## Which of the crystals of space group C222 has the maximum lasting d-shell moment we want

Here the search runs over 10 crystals of space group C222: the aim is a maximum lasting d-shell moment of 2.347 μB, within 0.090 μB, and each candidate is calculated on its own with PBEsol+DMFT in w2dynamics. Each structure had first been relaxed with r2SCAN, a separate method from that used for the calculations themselves. DMFT describes the paramagnet at 600 K. Here are the candidates alongside their maximum instantaneous d-shell moment, as found in earlier calculations.

```
candidate      max. instantaneous moment of a d shell (μB)
TiNb2Si6                                              1.71
V2Zn5In                                               3.44
TiTa2Si6                                              1.63
Ti2NbSi4Ge2                                           1.72
TaNb2Ge6                                              1.73
Ti2VSi4Ge2                                            1.87
V2Zn5Pt                                               2.90
Ti2TaSi4Ge2                                           1.63
TaV2Ge6                                               1.92
Sr2TiTaNi2As4                                         1.64
```

For crystals of space group C222, past results indicate that the maximum instantaneous d-shell moment and the maximum lasting d-shell moment tend to rise together. A larger maximum instantaneous d-shell moment therefore points to a larger maximum lasting d-shell moment, which informs the next choice. We start with Ti2NbSi4Ge2, which gives 0.066 μB. The result falls short, pointing to a crystal with a larger maximum instantaneous d-shell moment. We take V2Zn5Pt, at 2.90 μB, and obtain 2.309 μB. With that result, the search has found its crystal, after two runs.